Finding the biaxial strain in the (001) plane that gives CoSi (P2_13) a chosen maximum zone-centre phonon frequency without LO shift

Here the task is to find the biaxial strain in the (001) plane that brings the maximum zone-centre phonon frequency without LO shift of CoSi (P2_13) to 419.45 cm⁻¹, with a tolerance of 1.00 cm⁻¹. The runs are done with GFN1-xTB in tblite 0.8.0. Runs are possible at -1, -0.5, 0, +0.5 and +1 %, and at no other settings.

My first calculation is at 0 %. It gives 411.14 cm⁻¹. Too low, then. I do not yet know which way to move, so I try −0.5 %, which gives 419.94 cm⁻¹. That is within the tolerance, so I stop here. For exactly 419.45 cm⁻¹, interpolation between the runs gives about −0.472 %.